Biaxial strain in the (0001) plane as a means of setting the strain normal to the plane of Nb2SeS3 (P3m1)

Using GPAW 26.7.0 at the PBE+D3(BJ) level, we search for the biaxial strain in the (0001) plane at which the strain normal to the plane of Nb2SeS3 (P3m1) equals −0.5 % within 0.1 %. Calculations could be carried out only at -2, -1, +1 and +2 %.

The first run, at +2 %, gives −1.0 %.

The value obtained so far is too low. Since a crystal that is stretched in a plane usually gets thinner across it, the next run used +1 %, which gave −0.5 %.

This falls within the tolerance, and the search is accordingly concluded.